Finding the share of Ti replaced by Sc that gives TiB2 (P6/mmm) a chosen maximum zone-centre vibration frequency

This search looks for the share of Ti replaced by Sc that gives TiB2 (P6/mmm) a maximum zone-centre vibration frequency of 893.5 cm⁻¹, to within 7.0 cm⁻¹. Each run is a PBEsol calculation in VASP 6.6.1. Runs can be made at 0, 33.3, 66.7 and 100 % only.

The first run is made at 100 %. The result is 766.5 cm⁻¹.

A result that is too low at an extreme setting leaves settings on one side only. The search therefore continued with 33.3 %. This run gave 890.6 cm⁻¹. The value is within the tolerance of the target, so the search stopped.